Here is the search for a formation energy of -1.170 eV/atom, within 0.080 eV/atom, among 8 crystals of space group P4/mmm. The formation energy was calculated for one candidate at a time, with PBE in VASP.

Earlier calculations already give us the mean nearest-neighbour distance for every candidate, listed here:

\begin{tabular}{lr}
\hline
candidate & mean nearest-neighbour distance (Å) \\
\hline
NiCu2Ru & 2.5379 \\
SnSb & 3.0771 \\
SrSn2Pb & 3.4929 \\
LuYTi2O6 & 2.0899 \\
YCd4SbO4 & 2.3465 \\
Cs2CdPbBr2Cl4 & 2.9690 \\
CuMo & 2.5922 \\
Sr2FeNiO6 & 2.0607 \\
\hline
\end{tabular}

Past results for crystals of space group P4/mmm show the mean nearest-neighbour distance and formation energy rising together for the most part, with a larger mean nearest-neighbour distance generally meaning a higher formation energy. That shaped the order of the search.

1. I started with CuMo, which came out at 0.239 eV/atom.
2. Since the result is above the target, I picked LuYTi2O6, whose mean nearest-neighbour distance is smaller, at 2.0899 Å. It came out at -2.917 eV/atom.
3. A linear estimate based on the last two runs points to a mean nearest-neighbour distance of about 2.3679 Å, so I took YCd4SbO4, whose mean nearest-neighbour distance of 2.3465 Å is the nearest remaining. It gave -1.216 eV/atom.

So this is the crystal in question, and the search ended after three runs.